The aim is to find the biaxial strain in the (0001) plane at which NbW3SeS7 (P3m1) has a volume per atom of 18.28 Å³, to within 0.05 Å³. Calculations were performed with rev-vdW-DF2 using VASP. Calculations are available only at the following settings: -1.5, -0.75, 0, +0.75 and +1.5 %.

A first calculation at 0 % gives 18.53 Å³. As stretching a crystal usually gives it more volume, and the value obtained so far was too high, the search continued with -0.75 %. The result was 18.29 Å³. As the result falls within the tolerance, the search is complete.